### Searching among crystals of space group R3m for a chosen density

Among 16 crystals of space group R3m, a crystal with a density of 7.06 g/cm³ is sought, with a tolerance of 0.20 g/cm³. Each candidate is calculated in turn, using PBEsol in the unnamed plane-wave code. The following table lists the mean atomic mass, which is known for every candidate.

\begin{tabular}{lr}
\hline
candidate & mean atomic mass (u) \\
\hline
GaAl3As4 & 56.3 \\
Ag4Sb4Se7S & 94.0 \\
BeCd4Te4Se & 104.8 \\
ScIn3N4 & 55.7 \\
Ga5Sb3P2 & 77.6 \\
In8As4P3N & 82.8 \\
Zn2Hg3Te4Se & 132.2 \\
MgZn4S5 & 44.6 \\
Al2GaInBN5 & 31.9 \\
Al2GaInBP5 & 40.4 \\
Ga3InBBi5 & 138.0 \\
Al2GaInBAs5 & 62.4 \\
GaCuTe2 & 97.1 \\
CuGePS & 49.8 \\
Mn2NiAuSb2 & 101.5 \\
Si4Ge & 37.0 \\
\hline
\end{tabular}

The choice of candidates rests on earlier results for crystals of space group R3m. In these, the density is mostly higher where the mean atomic mass is higher.

The first candidate, ScIn3N4, gives 6.11 g/cm³. Since the result is too low, In8As4P3N is chosen next for its higher mean atomic mass of 82.8 u. It yields 5.44 g/cm³. With In8As4P3N, the search moved away from the target despite the rule of thumb. The mean atomic mass is only part of the picture. A result that is too low calls for a higher mean atomic mass. The candidate BeCd4Te4Se has 104.8 u. It yields 5.72 g/cm³. Being below the target, this calls for a candidate with a higher mean atomic mass. Zn2Hg3Te4Se, at 132.2 u, gives 7.16 g/cm³. This value is within the tolerance. The search thus ends after four runs with this crystal.